For ZnAlInTe2S2 (C2), the biaxial strain in the (100) plane is varied until the in-plane stress reaches -0.4 GPa, within 0.1 GPa. Each value comes from PBEsol in GPAW. The calculations can be run at -1.6, -0.8, +0.8 and +1.6 % and at no other settings.

The first run, at +1.6 %, gives 0.8 GPa. So far the result is too high. It is known that more stretching needs more tensile stress, so -0.8 % is the next setting to try. It gives -0.4 GPa. This matches the target of -0.4 GPa within tolerance. The search stops after two runs.